This entry tracks a search over biaxial strain in the (001) plane for Mg2Zn3O5 (Imm2). The target is a volume per atom of 12.293 Å³ within 0.007 Å³, and each run uses MACE-MPA-0 in MACE. Available settings for the runs: -1, -0.5, 0, +0.5 and +1 %, and no others.

First run at 0 %: 12.328 Å³. Result too high at this point. It is known that stretching a crystal usually gives it more volume. Following that, -1 % was tried and gave 12.250 Å³. Drawing a straight line through the two latest results puts the target at about -0.45 %, so -0.5 % is used as the nearest available setting. Result: 12.290 Å³. That is within tolerance, so the search stops here.